### Volume per atom of TaNbMo3 (R3m) as a function of strain along [1-100] under uniaxial stress

For TaNbMo3 (R3m), which strain along [1-100] under uniaxial stress gives a volume per atom of 16.65 Å³? Within 0.01 Å³ is close enough. Calculations with r2SCAN in VASP 6.6.1 will tell. Bear in mind that the runs are limited to 0, +1.2, +2.4 and +3.6 %.

At +3.6 %, the starting point, the value is 16.71 Å³. The result so far is too high. Physics gives a guide here: stretching a crystal usually gives it more volume. Following it, we choose +1.2 % and obtain 16.59 Å³. A linear estimate from the last two points puts the target near +2.4 %. We run at +2.4 %, the closest setting on offer, and get 16.65 Å³. The target is met, so the search finishes.

All of these runs are collected in the following table. They appear in the order they were carried out.

| strain (%) | volume per atom (Å³) |
|---|---|
| 3.6 | 16.71 |
| 1.2 | 16.59 |
| 2.4 | 16.65 |